# How the pressure must be set to reach the wanted band gap in AlB3N4 (P-6m2)

The band gap of AlB3N4 (P-6m2) is to be brought to 2.899 eV, within 0.050 eV, by choosing the pressure. Each run is an r2SCAN+D3(BJ) calculation in VASP. Only 0, 2, 4 and 6 GPa may be used as settings for the runs.

At 0 GPa the result is 3.011 eV.

The first run, at the outermost setting, gave a value that is too high. With that, the search can only move in one direction. Next comes 2 GPa, with a result of 2.743 eV. So no available setting reaches 2.899 eV within the tolerance: 0 GPa and 2 GPa are neighbours whose results lie on either side of it. We settle on 0 GPa, the closer of the two, with 3.011 eV. By linear interpolation the target corresponds to about 0.8 GPa.